The band gap of crystals that contain germanium: a targeted search

This page records a search among 16 crystals that contain germanium for a band gap of 3.66 eV (tolerance 0.20 eV). Each candidate was calculated individually with r2SCAN+D3(BJ) as implemented in GPAW 26.7.0. Structural relaxation was carried out beforehand with r2SCAN, and the resulting structures were used without further change.

Each candidate is listed below together with its known mean atomic mass.

```
candidate	mean atomic mass (u)
Cs3AgGe4 (Pmmn)	99.64
Si2GePbO8 (C2)	38.67
Si3Ge2SnN8 (Pm)	32.88
Mg2Ge (antifluorite)	40.41
GeC (rock salt)	42.32
GeO2 (Fd-3m)	34.88
Si3Ge3N8 (Cc)	29.59
Ge3Sn (P3m1)	84.15
KGeI3 (cubic perovskite)	98.49
Ge2SnPb (Cm)	117.79
GeSn (P3m1)	95.67
BeGeN2 (I-42d)	27.41
CaCu2GeSe4 (I-42m)	69.46
SiGeO4 (P2_1/c)	27.45
GeO2 (I-42d)	34.88
K2GeSnI6 (Pm)	103.09
```

Within crystals that contain germanium, the mean atomic mass and the band gap have mostly moved in opposite directions in earlier results, those with a higher mean atomic mass having a smaller band gap. The next candidate is chosen accordingly.

Starting with Si2GePbO8, the result is 2.51 eV. The next candidate is BeGeN2, selected for its lower mean atomic mass of 27.41 u, since the previous value was too low. Its result is 3.79 eV. This crystal meets the target within the tolerance and is the one sought.